This section describes a search for the thickness of a film with (11-20) faces that brings the surface energy of Al2PN (R3m) to 0.636 J/m², within 0.008 J/m². All runs use MACE-MPA-0 in MACE. Calculations are available only at the following settings: 5.2, 6.9, 8.6 and 10.3 Å.

An initial calculation at 10.3 Å yields 0.543 J/m². At the extreme setting used first, the computed value is too low. The remaining settings lie on a single side, and 8.6 Å is taken next. It gives 0.616 J/m². The direction of the last step was correct, though the target was not yet reached. A run at 5.2 Å, further along, yields 0.832 J/m². With the target bracketed by 5.2 Å and 8.6 Å, the setting 6.9 Å between them is chosen next. The result is 0.637 J/m². This is sufficiently close to 0.636 J/m², and the search concludes at this point.